This section determines, by LDA calculations in Quantum ESPRESSO, the number of layers for which the electron affinity of CdCl2 (R-3m) is 4.77 eV, within 0.02 eV. These calculations used structures relaxed in advance with PBE+D3(BJ). Runs are restricted to the settings 1, 2, 3 and 4 layers.

A first calculation at 4 layers gives a value of 4.81 eV. At the limit of the range the value obtained was higher than required. The search therefore moves inward to 3 layers, for which the calculation gives 4.76 eV. The result 4.76 eV at 3 layers meets the target, and the search ends after two runs.